For InAs (wurtzite), the biaxial strain in the (0001) plane is varied until the mean nearest-neighbour distance comes to 2.648 Å, within 0.002 Å. The calculations use PBE in VASP 6.6.1. The choice of setting is restricted to -2, -1, 0, +1 and +2 %.

A first calculation at 0 % yields 2.678 Å. The search moves to −1 %, because the value is too high and stretching a crystal usually moves its atoms apart. At −1 % the result is 2.662 Å. A straight line through the last two runs reaches the target at about −1.9 %. The nearest available setting is −2 %, which gives 2.647 Å. This is within the tolerance, and the search ends after three runs.

The table lists every run above in the order of execution.

| strain (%) | mean nearest-neighbour distance (Å) |
|---|---|
| 0 | 2.678 |
| −1 | 2.662 |
| −2 | 2.647 |